Our task concerns TiTa (P4/nmm). We look for the biaxial strain in the (100) plane at which its density is 11.08 g/cm³, within 0.02 g/cm³. The calculations use PBEsol and run in GPAW. Keep in mind that only a few settings are available. They are -3, -1.5, 0, +1.5 and +3 %.

Our starting point is +1.5 %. There the calculation gives 10.94 g/cm³.
The current value is too low. Here the physics helps, since stretching a crystal usually lowers its density. The next setting is therefore 0 %. It gives 11.08 g/cm³.
This result is within the tolerance. No more runs are needed.